At which biaxial strain in the (0001) plane does the minimum direct gap of SnS2 (P6_3mc) reach 1.434 eV, within 0.002 eV? PBE+D3(BJ) calculations in the unnamed plane-wave code answer this. Runs are possible at -1.6, -0.8, 0, +0.8 and +1.6 %, and at no other setting.

The first run, at +0.8 %, gives 1.426 eV.
Since the value is too low and the direction unknown, we add a run at -0.8 %. It returns 1.438 eV.
A straight line through the last two runs reaches the target at about -0.27 %. The nearest available setting, 0 %, gives 1.433 eV.
This matches the target 1.434 eV within the tolerance, so no further run is needed. The search uses three runs.

The following table collects the runs in the sequence in which they are carried out.

| strain (%) | minimum direct gap (eV) |
|---|---|
| 0.8 | 1.426 |
| -0.8 | 1.438 |
| 0 | 1.433 |